Finding the share of Se replaced by Te that gives MgSe (rock salt) the wanted volume per atom

The goal is a volume per atom of 24.1 Å³ for MgSe (rock salt), with a tolerance of 0.3 Å³, and the setting we vary is the share of Se replaced by Te. Each run is an HSE12 calculation in the unnamed plane-wave code. The set of possible runs is limited to 0, 16.7, 66.7, 83.3 and 100 %.

Starting at 100 %, the result is 26.0 Å³.

So the opening run was at the edge of the range, and it gave too high a value. There is no room to go further out, which means every remaining candidate is on one side. We take 66.7 % next and get 24.1 Å³.

This result is within the tolerance, which ends the search.